At which strain along [0001] under uniaxial stress does the band gap of BN (P6_3/mmc) come to 3.23 eV, within 0.01 eV? Calculations with LDA in GPAW 26.7.0 answer the question. Runs exist only at the following settings: -2.4, -1.6, -0.8 and 0 %.

Starting at 0 %, the calculation gives 3.37 eV. A value that is too high at the outermost setting leaves only one direction open. The search therefore tries -1.6 % next and obtains 3.28 eV. Drawing a straight line through the last two results, we expect the target at about -2.49 %. The run at -2.4 %, the nearest option, yields 3.23 eV. That matches the target of 3.23 eV within the tolerance, and the search ends after three runs.

This table collects the runs described so far and keeps their order of execution.

\begin{tabular}{lr}
\hline
strain (\%) & band gap (eV) \\
\hline
0 & 3.37 \\
-1.6 & 3.28 \\
-2.4 & 3.23 \\
\hline
\end{tabular}